## Controlling the volume per atom of Si4Ge3Sn5 (P3m1) through the strain along [1-100] under uniaxial stress

To locate the strain along [1-100] under uniaxial stress giving a volume per atom of 26.9 Å³ (within 0.1 Å³) for Si4Ge3Sn5 (P3m1), a series of PET-OMat-S calculations was run in UPET 0.3.1. The grid of settings comprised -4.5, -3, -1.5 and 0 % only.

Starting at 0 %, we obtained 27.6 Å³. Because stretching a crystal usually gives it more volume, and the result up to that point was too high, −1.5 % was chosen next. It gave 27.4 Å³.

From the last two points, a linear estimate put the target at roughly −5.2 %. The closest setting, −4.5 %, was used next and gave 26.9 Å³. This was within the tolerance, and the search ended.

The following table summarizes every run carried out for this section, in chronological order.

```
strain (%)  volume per atom (Å³)
0                           27.6
−1.5                        27.4
−4.5                        26.9
```